### Searching crystals that contain gallium for a chosen band gap

We look for a crystal among 14 crystals that contain gallium with a band gap of 1.38 eV. A deviation of up to 0.10 eV is accepted. Each candidate is calculated separately with GPAW 26.7.0 at the PBE0@PBE level. The crystal structures were relaxed beforehand with PBE. We list the mean atomic mass of each candidate, which is already known.

| candidate | structure | mean atomic mass (u) |
|---|---|---|
| GaInP2 | Cm | 61.62 |
| GaInAsP | P3m1 | 72.61 |
| AlGa2As3 | P3m1 | 65.20 |
| Ga2InN3 | P3m1 | 49.38 |
| AlGaInP3 | Imm2 | 50.74 |
| Y3GaO6 | R3 | 43.24 |
| AlGa2P2N | Imm2 | 40.40 |
| Al3Ga2As5 | Imm2 | 59.50 |
| Al2GaAs3 | P3m1 | 58.08 |
| GaSbO4 | P3_121 | 42.58 |
| AlGa3In4N8 | Pm | 50.47 |
| Al2GaInN4 | P-4m2 | 36.82 |
| AlGaInN3 | P3m1 | 42.26 |
| Ga2O3 | R-3 | 37.49 |

For crystals that contain gallium, earlier results link mean atomic mass and band gap. As the mean atomic mass rises, the band gap usually falls. The choice follows that link. We start with Al2GaAs3. The result is 2.33 eV. Too high. We move to a higher mean atomic mass and try AlGa2As3 (65.20 u). The result is 1.88 eV. Since the value is too high, we look for a higher mean atomic mass. GaInAsP has 72.61 u. It gives 1.36 eV. This is the crystal the search was after. It took three runs to find it.